### The elastic constant C12 of crystals that contain tin and a search for a set value

Among 11 crystals that contain tin, we search for an elastic constant C12 of 24 GPa, with a tolerance of 4 GPa. The elastic constant C12 is calculated for one candidate after another, with PET-MAD-S 1.6+D3(BJ) in UPET 0.3.1.

Earlier calculations give the mean nearest-neighbour distance for each candidate. They are listed in the table below.

| candidate | structure | mean nearest-neighbour distance (Å) |
|---|---|---|
| Mg2SiSnN4 | I-4 | 1.8783 |
| SiSnC2 | R3m | 1.9472 |
| Zn4SnSe2S3 | R3m | 2.3972 |
| Sn3N4 | P31c | 2.0281 |
| CsSnI3 | cubic perovskite | 3.3410 |
| Pt3SnS8 | P-3m1 | 2.4045 |
| TiSnS4 | P3m1 | 2.4958 |
| Ba2SnPbF8 | P4mm | 2.3433 |
| Sn3SeS5 | P3m1 | 2.5890 |
| Ba2ZrSnO6 | P4/mmm | 2.2393 |
| SnSeS | P3m1 | 2.6280 |

For crystals that contain tin, earlier results show that the mean nearest-neighbour distance and the elastic constant C12 mostly move in opposite ways. So a larger mean nearest-neighbour distance points to a lower elastic constant C12. I chose candidates with this in mind.

1. We start with Ba2ZrSnO6. The result is 76 GPa.
2. That value is too high. We move to a larger mean nearest-neighbour distance and take SnSeS, whose mean nearest-neighbour distance is 2.6280 Å. The result is 42 GPa.
3. The result is above the target. The next candidate should have a larger mean nearest-neighbour distance. We choose CsSnI3, at 3.3410 Å. It gives 5 GPa.

After three runs, the search did not find the wanted crystal. Its mean nearest-neighbour distance should lie between 2.6280 Å and 3.3410 Å, given the search rule and the results so far. We have no untried candidate with a mean nearest-neighbour distance in that range. Of the crystals we tried, SnSeS came closest, with 42 GPa.